**Selecting from crystals that contain tellurium by volume per atom**

Goal: among 10 crystals that contain tellurium, find one with a volume per atom of 19.7 Å³ within 0.4 Å³. Each candidate is calculated in turn with PBEsol using VASP.

For guidance, the known mean atomic mass of each candidate appears in the following table.

```
candidate             mean atomic mass (u)
MnZnTe2 (R3m)                         93.9
Zn2Cd2TeS3 (Pmmm)                     72.4
SbTeSe (C2/m)                        109.4
Sc2GeSnSb2Te8 (C222)                 110.4
GaCuTe2 (P4/mmm)                      97.1
Cu3Te2Se (P-6m2)                      87.5
HgPd2Te3 (P-3m1)                     132.7
Ag2Sb2Te3Se (I4/mmm)                 115.1
Zn2SnTeSe2 (Imm2)                     89.2
CuSbTe2 (P-4m2)                      110.1
```

Among crystals that contain tellurium, earlier results show that a higher mean atomic mass mostly goes with a larger volume per atom, and the choice follows this.

First up: GaCuTe2, with a volume per atom of 21.9 Å³. That is too high, so a crystal with a lower mean atomic mass is next: Zn2SnTeSe2, whose mean atomic mass is 89.2 u. It gives 22.3 Å³. This time the rule fails: Zn2SnTeSe2 moves away from the target, so more than mean atomic mass is at play. The search proceeds. With the value too high, Zn2Cd2TeS3 is tried next for its lower mean atomic mass of 72.4 u. Result: 20.0 Å³. This crystal is the one sought, matching 19.7 Å³. The search ends after three runs.